### Finding a crystal with a set volume per atom among crystals that contain indium

Runs with MACE-MPA-0 in MACE are used to find a crystal with a volume per atom of 11.7 Å³, within 0.6 Å³. There are 12 crystals that contain indium to choose from, and they are calculated one at a time. The following table gives the mean atomic mass of each candidate, known beforehand.

```
candidate            mean atomic mass (u)
Al3GaIn3As7 (R3m)                   72.83
Y3Ga2InN6 (Cm)                      50.42
Al8InPb3 (P-3m1)                    79.36
ScGaIn2N4 (C2/m)                    50.04
In3AgO2 (R-3m)                      80.72
AlIn3N4 (Pmc2_1)                    53.43
Al2GaInCd2O8 (Pm)                   42.24
LaScInBiO6 (Pm)                     60.37
Al3InAs2P2 (Pmm2)                   50.94
MgZnAl3InO8 (Cm)                    29.53
Al5In2 (R-3m)                       52.08
Al2In3Sb3As2 (Imm2)                 91.35
```

The choice of candidates is guided by earlier results. For crystals that contain indium, those with a higher mean atomic mass mostly have a larger volume per atom. The search starts with Al3GaIn3As7. The result is 26.0 Å³. Too high a value calls for a lower mean atomic mass. The next candidate is MgZnAl3InO8, at 29.53 u. The result is 10.8 Å³. The result is too low. So the search turns to a higher mean atomic mass. The choice is Al2GaInCd2O8, at 42.24 u. Its result is 12.0 Å³. The result matches the target of 11.7 Å³ within the tolerance. The search ends with this crystal.